### Selecting from films that contain antimony by ionisation energy

Among 14 films that contain antimony, one with an ionisation energy of 4.924 eV within 0.040 eV is sought. PBE calculations in SIESTA 5.4.2, one candidate at a time. Structures were relaxed beforehand with PBEsol.

The band gap of the candidates, from earlier calculations:

<table>
<tr><th>candidate</th><th>crystal structure</th><th>film</th><th>band gap (eV)</th></tr>
<tr><td>Ga3In2SbAs4(010)</td><td>Cm</td><td>8.4 Å</td><td>1.1</td></tr>
<tr><td>KSbO3(11-20)</td><td>R-3</td><td>10.8 Å</td><td>2.4</td></tr>
<tr><td>GeSb2Te2Se2(0001)</td><td>R-3m</td><td>13.0 Å</td><td>0.5</td></tr>
<tr><td>AlGa2Sb2P(11-20)</td><td>P3m1</td><td>4.2 Å</td><td>1.5</td></tr>
<tr><td>Al6SbAs3P2(010)</td><td>Cm</td><td>12.1 Å</td><td>0.7</td></tr>
<tr><td>Ga3SbAs2(100)</td><td>Imm2</td><td>4.1 Å</td><td>1.4</td></tr>
<tr><td>GaInSb2(11-20)</td><td>R3m</td><td>4.5 Å</td><td>1.1</td></tr>
<tr><td>Ca2Sb(100)</td><td>I4/mmm</td><td>4.7 Å</td><td>0.4</td></tr>
<tr><td>Ga2SbP(11-20)</td><td>P3m1</td><td>4.1 Å</td><td>1.6</td></tr>
<tr><td>Ga3Sb2As(11-20)</td><td>P3m1</td><td>4.2 Å</td><td>1.2</td></tr>
<tr><td>AlIn2Sb2As(11-20)</td><td>P3m1</td><td>8.8 Å</td><td>0.9</td></tr>
<tr><td>Al4GaSb4P(11-20)</td><td>R3m</td><td>4.3 Å</td><td>1.5</td></tr>
<tr><td>AlGa4SbAs4(010)</td><td>Cm</td><td>6.1 Å</td><td>0.2</td></tr>
<tr><td>GaInSbAs(11-20)</td><td>P3m1</td><td>4.3 Å</td><td>1.6</td></tr>
</table>

For films that contain antimony, earlier results link a larger band gap mostly to a higher ionisation energy. The choice of candidates follows this. For AlIn2Sb2As(11-20), the first candidate, ionisation energy is 4.663 eV. Since the result falls short, the next pick has a larger band gap: Ga3In2SbAs4(010) at 1.1 eV, yielding 4.798 eV. Linear estimate for band gap: about 1.3 eV. Next Ga3SbAs2(100), the nearest remaining at 1.4 eV: 4.931 eV. This crystal is the one looked for, and the search ends here.